At which biaxial strain in the (001) plane does the mean nearest-neighbour distance of FeP (Pnma) reach 2.2249 Å, within 0.0010 Å? We answer this with PET-OMat-S calculations in UPET 0.3.1. Only the settings -2, -1, 0, +1 and +2 % are available for runs.

Starting at +2 % gives 2.2454 Å.

The value so far is too high. Since stretching a crystal usually moves its atoms apart, the next run uses +1 %. It gives 2.2394 Å.

From the last two runs, a linear estimate gives roughly −1.4 %. The nearest setting is −1 %, with a result of 2.2245 Å.

This falls within the tolerance. The search is complete after three runs.

The table gives each of these runs in the order in which they were carried out.

| strain (%) | mean nearest-neighbour distance (Å) |
|---|---|
| 2 | 2.2454 |
| 1 | 2.2394 |
| −1 | 2.2245 |